Which of these 14 caesium-doped crystals has a substitution energy of 2.23 eV, to within 0.10 eV? We work through them one at a time with r2SCAN in VASP 6.6.1.

From earlier calculations we already know the distance to the site's neighbours of every candidate. Here they are:

```
candidate   crystal structure                      defect  mean distance to neighbours (Å)
K4ZnAsP                   R3m  Cs-doped, cell of 28 atoms                             3.78
KH                  rock salt  Cs-doped, cell of 32 atoms                             3.01
BaScGeH                 P-6m2  Cs-doped, cell of 32 atoms                             2.88
Ba3Si4               P4_2/mnm  Cs-doped, cell of 28 atoms                             3.57
KReO4                  I4_1/a  Cs-doped, cell of 24 atoms                             2.99
K3Nb3B2O12               P31m  Cs-doped, cell of 40 atoms                             3.14
KMgF3        cubic perovskite  Cs-doped, cell of 35 atoms                             2.90
Rb2TeBr6                Fm-3m  Cs-doped, cell of 36 atoms                             3.88
RbBi2             cubic Laves  Cs-doped, cell of 24 atoms                             4.07
Rb                        bcc  Cs-doped, cell of 32 atoms                             5.07
Rb2SnBr6                Fm-3m  Cs-doped, cell of 36 atoms                             3.85
RbScCdN2                P-4m2  Cs-doped, cell of 30 atoms                             3.23
BaYAgTe3                 Cmcm  Cs-doped, cell of 36 atoms                             3.78
BaCu2O2              I4_1/amd  Cs-doped, cell of 30 atoms                             3.09
```

Earlier results for caesium-doped crystals show that those with a larger distance to the site's neighbours mostly have a lower substitution energy. We use this to guide the choice among the candidates.

We begin with Cs-doped Rb2TeBr6 and obtain -0.25 eV. Below target, so we go to Cs-doped KMgF3, whose distance to the site's neighbours is smaller at 2.90 Å. Result: 0.80 eV. Too low. The next candidate is Cs-doped BaScGeH, with a smaller distance to the site's neighbours of 2.88 Å, and it gives 2.23 eV. This is within the tolerance, so the search ends with this crystal after three runs.